Crystals of three elements with a prescribed formation energy

The question is which of 13 crystals of three elements has a formation energy of -2.49 eV/atom, within 0.10 eV/atom. The formation energy is calculated with PBEsol in GPAW, one candidate at a time.

The mean atomic mass of each candidate is already known and is listed below.

```
candidate  structure  mean atomic mass (u)
Al3BiAs2       I-4m2                  73.3
Ge5SnN8           Pm                  42.4
Y4CdHg3        Im-3m                 133.7
LaIrSi3         I4mm                  83.1
Ti2CoCu           Pm                  54.6
HfV3O8          P2/m                  38.3
NbVS4          I-4m2                  45.3
CuBiTe2         Pnma                 131.9
TiVO4        P-42_1m                  27.1
TaNbO5          I4mm                  50.6
Tl2PBr        P4/mmm                 129.9
Rb3FeF6       I4/mmm                  42.6
AlBiO4       P-42_1m                  50.0
```

The choice is guided by earlier results for crystals of three elements, in which the formation energy is mostly higher where the mean atomic mass is higher. The first candidate is Ti2CoCu, with a formation energy of -0.23 eV/atom. Too high. Moving to a lower mean atomic mass, the next candidate is TiVO4 (27.1 u), which gives -2.71 eV/atom. A linear estimate from the last two results places the target near a mean atomic mass of 29.5 u. The closest remaining candidate is HfV3O8 (38.3 u), which gives -2.58 eV/atom. The crystal sought is thus found, its value meeting the target of -2.49 eV/atom within the tolerance.